A volume per atom of 47.85 Å³, within 0.02 Å³, is targeted for CsBaI3 (Pnma) by varying the strain along [001] under uniaxial stress. All runs were made in GPAW with PBEsol. It should be kept in mind that calculations are possible at -2.25, -1.5, -0.75 and 0 % and at no other settings.

At 0 %, a value of 48.16 Å³ is obtained. The value so far is too high. Since stretching a crystal usually gives it more volume, the next run uses -0.75 %, which gives 48.00 Å³.

The linear estimate based on the last two points is about -1.45 %. Since -1.5 % is the nearest setting that can be used, it was run next and yields 47.84 Å³. With this, the tolerance is satisfied and the search was stopped.